To identify which of 14 crystals that contain tin had a Young's modulus of 34.0 GPa within 7.0 GPa, the candidates were calculated individually with MACE-MPA-0+D3(BJ) in MACE 0.3.16. The following table records the formation energy of the candidates, taken from calculations made earlier.

```
candidate	formation energy (eV/atom)
CdSn5O6 (Cm)	-1.411
Sr2TiSnO6 (Fm-3m)	-2.936
BaSnO3 (cubic perovskite)	-2.462
CdSnO3 (R32)	-1.632
Sn5Se2S8 (P-3m1)	-0.517
TiSn2SeS5 (P3m1)	-0.769
MgSn3O4 (P4mm)	-1.718
Si2SnCO8 (C2)	-2.081
Hf2GeSnO8 (Pm)	-2.714
Si4GeSnO12 (C2)	-2.554
GeSn3Se3S5 (Pm)	-0.424
SiGeSn2O8 (C2)	-1.956
Hf2Sn2Se3S5 (Cm)	-1.040
Ge2SnS6 (C2)	-0.374
```

Earlier work on crystals that contain tin had shown a general tendency for a higher formation energy to accompany a lower Young's modulus, and the search followed this tendency.

CdSnO3 was calculated first, and its Young's modulus was found to be 132.2 GPa. As the value exceeded the target, the next candidate was Ge2SnS6, whose formation energy was higher at −0.374 eV/atom. The result was 37.6 GPa. With this result the search was complete, as the crystal met the target.